Using UPET 0.3.1 with PET-MAD-S 1.6, I searched for the share of Cu replaced by Pd at which the distance to the site's neighbours of Cu4Ag3Pt (Pmm2) comes to 2.7182 Å, within 0.0010 Å. The runs are limited to the following settings: 0, 6.25, 12.5 and 25 %.

First run at 25 %: 2.7354 Å.

The value from the first run is too high, and that run used the end setting of the range. So the only settings worth trying are on the opposite side. With 12.5 % the result is 2.7212 Å.

That moved toward the target but fell short. The next run, at 6.25 %, gives 2.7179 Å.

That is within the tolerance, so the search stops here.

For exactly 2.7182 Å, interpolation between the runs gives roughly 6.82 %.